### A search among crystals that contain oxygen for a crystal with a given band gap

Which of 11 crystals that contain oxygen has a band gap of 1.896 eV, within 0.090 eV? We answer this by calculating one candidate at a time with PBE in CP2K 2026.2.

The table below lists the mean nearest-neighbour distance of each candidate, known from earlier calculations.

```
candidate    structure  mean nearest-neighbour distance (Å)
HfNbPb2O6       P4/mmm                               2.2169
TaInGe2O6       P4/mmm                               2.1323
Zr2SiGeO8          I-4                               1.8055
CuSn5O6             Cm                               2.1442
ZrTi3O8           Cmmm                               1.9750
Bi3SbAsClO4         Cm                               2.3961
K2NbBiO6         Fm-3m                               2.2012
ZrO          rock salt                               2.3052
Ca2ZrSnO6       P4/mmm                               2.2176
Si2GePbN4O2         P1                               1.7478
Li2TaVO6          P4/m                               1.9872
```

Among crystals that contain oxygen, a larger mean nearest-neighbour distance mostly goes with a smaller band gap, as earlier results show. We use this to choose which candidate to calculate. Run 1: CuSn5O6, which gives 0.000 eV. Too low. The next candidate should have a smaller mean nearest-neighbour distance, so we take Zr2SiGeO8, whose mean nearest-neighbour distance is 1.8055 Å. Result: 3.883 eV. A straight line through the two latest points gives a mean nearest-neighbour distance of about 1.9788 Å. The nearest candidate left is ZrTi3O8 (1.9750 Å), which gives 1.863 eV. Hence this crystal is the one we set out to find, and the search ends.